Goal for Al2PN (P3m1): find the pressure that gives a lattice parameter c of 5.7017 Å, to within 0.0080 Å. Runs are done in VASP at the PBE+D3 level. Calculations are limited to 0, 5, 10 and 15 GPa.

First run at 10 GPa: 5.6552 Å. Current value too low. As pressure usually shortens the lattice parameters, 0 GPa is the setting to try now. It gives 5.7666 Å. On a linear estimate the target lies at about 5.8 GPa. The closest setting that can be run is 5 GPa: 5.7065 Å. Target reached, and the search ends after three runs.